The goal is to find the thickness of a film with (001) faces at which the mean nearest-neighbour distance of Na2S (Pnma) comes to 2.68 Å, give or take 0.01 Å. The tool for this is PBEsol, run in GPAW. Runs were possible at a fixed set of values, namely 4.2, 8.3, 12.5 and 16.6 Å.

We start at 12.5 Å. The result is 2.71 Å.

The value is too high. One run cannot tell us the direction, so we try 8.3 Å next. The result is 2.68 Å. That is within the tolerance, so the search ends here.